## Screening films with (010) faces by ionisation energy

Among 11 films with (010) faces, we seek one with an ionisation energy of 4.80 eV within 0.07 eV. The calculations use TPSS as implemented in VASP 6.6.1, one candidate at a time. The geometries come from an earlier relaxation with r2SCAN.

The following table lists the band gap of every candidate from earlier calculations.

\begin{tabular}{lrrr}
\hline
candidate & crystal structure & film & band gap (eV) \\
\hline
Cd3SeS2(010) & Imm2 & 18.8 Å & 1.310 \\
Li5AlO4(010) & Pmmn & 12.8 Å & 3.417 \\
GeSnO4(010) & Cmmm & 13.3 Å & 1.248 \\
CaLiN(010) & Pnma & 3.6 Å & 0.329 \\
Cd2TeSe(010) & Pmn2\_1 & 8.9 Å & 1.488 \\
Al2InSb3(010) & Imm2 & 20.0 Å & 0.643 \\
In3SbAsP(010) & Imm2 & 4.4 Å & 1.095 \\
RbK2Cl3(010) & Immm & 9.5 Å & 5.218 \\
Sn3Te2Se(010) & C2/m & 13.1 Å & 0.600 \\
Pb5Se2S3(010) & Immm & 9.2 Å & 0.997 \\
CdSb(010) & Pbca & 8.3 Å & 0.726 \\
\hline
\end{tabular}

Previous results on films with (010) faces indicate that the ionisation energy is mostly higher where the band gap is larger. The search relies on this trend.

Cd2TeSe(010) is calculated first. The result is 5.50 eV. This exceeds the target. The next candidate has a smaller band gap. We choose CdSb(010), with 0.726 eV, which yields 4.46 eV. We draw a straight line through the last two results. It places the target near a band gap of 0.975 eV. The nearest remaining candidate, Pb5Se2S3(010) at 0.997 eV, gives 4.47 eV. This falls short of the target. The next candidate has a larger band gap. We choose Cd3SeS2(010), with 1.310 eV, which yields 5.78 eV. A straight line through the last two results puts the target at a band gap of about 1.076 eV. Among the remaining candidates, In3SbAsP(010) comes nearest, at 1.095 eV. It gives 4.76 eV. This crystal is therefore the one sought, and the search ends.